Searching crystals that contain platinum for a given net spin moment per atom

The runs below search 10 crystals that contain platinum for one whose net spin moment per atom is 1.42 μB, allowing 0.06 μB either way. Each run covers one candidate and uses PBE+U in VASP 6.6.1. For each candidate, the volume per atom is already known from previous calculations. These values are listed below.

```
candidate,structure,volume per atom (Å³)
SrMn3Pt4O12,Im-3,11.7
FePtSn2O6,Cmmm,12.7
MnPdPt2O6,Cmmm,11.7
Gd4PdPt15,P4/mmm,17.4
Eu2Pt6As3,I4_1/amd,19.7
V3Ag2PtO8,Cmc2_1,12.0
NaFePtO3,Fddd,11.8
NiPdPt2O6,Cmmm,11.4
EuPt2C2,Fddd,15.1
EuPtSn,Pnma,24.4
```

Earlier results for crystals that contain platinum show that those with a larger volume per atom mostly have a larger net spin moment per atom. This guides the choice of candidates. The search starts with SrMn3Pt4O12, whose net spin moment per atom turns out to be 0.25 μB. To bring the result up, the search picks a crystal with a larger volume per atom: Gd4PdPt15 (17.4 Å³). It gives 1.41 μB. This crystal meets the target of 1.42 μB, which ends the search.